From 14 crystals that contain magnesium, a crystal with a bulk modulus of 61 GPa, within 4 GPa, was sought. Each candidate was calculated individually with MACE-MPA-0 in MACE.

Previously calculated values of the formation energy for the candidates are summarised below.

```
candidate     structure  formation energy (eV/atom)
MgZn4O5           I-4m2                       -1.81
Mg3PbS4           Pm-3m                       -1.04
MgAg2SiS4          Aem2                       -0.65
MgZn3Cd2O6         P31m                       -1.61
La3MgO            Pm-3m                       -1.24
Mg4SiSnO8          C2/m                       -2.59
MgTiN2            I-42d                       -1.29
MgZn5TeSe3S2         Pm                       -0.76
Mg3ZnCd2O6         C2/m                       -1.99
MgAl            WC type                        0.04
MgZrO3              R-3                       -3.21
Mg2InCuSe4           P1                       -0.81
MgHf4ZnO10         Amm2                       -3.31
Mg3Pb2As2O2      I4/mmm                       -1.00
```

Among crystals that contain magnesium, earlier results showed that the bulk modulus was mostly lower where the formation energy was higher, and candidates were chosen accordingly.

A first calculation for MgAl yielded a bulk modulus of 53 GPa. As the last result was too low, the search moved to a lower formation energy and took MgZn5TeSe3S2 (-0.76 eV/atom), giving 51 GPa. With MgZn5TeSe3S2, the value departed from the target, contrary to the guide. Since the formation energy was evidently not the only influence, more candidates were tried. The next candidate, Mg3Pb2As2O2, was chosen for its lower formation energy of -1.00 eV/atom, because the previous value was too low. It gave 60 GPa. This value agreed with the target of 61 GPa within the tolerance, and the crystal was taken as the one sought.